At which share of Ni replaced by Pt does the lattice parameter a of Ni2Cu3 (R-3m) come to 2.493 Å, within 0.004 Å? This question is answered here with PBEsol calculations in the unnamed plane-wave code. Only the settings 0, 7.14, 12.5 and 25 % were available for the runs.

Starting at 25 %, the calculation returns 2.553 Å.

Run one used an end setting and came out too high. That leaves settings on one side only. Next is 12.5 %, which gives 2.503 Å.

The last step went in the right direction but not far enough, so the next run was made further on at 7.14 %, which gives 2.493 Å.

As this falls within the allowed deviation from 2.493 Å, the search stopped here, having taken three runs in total.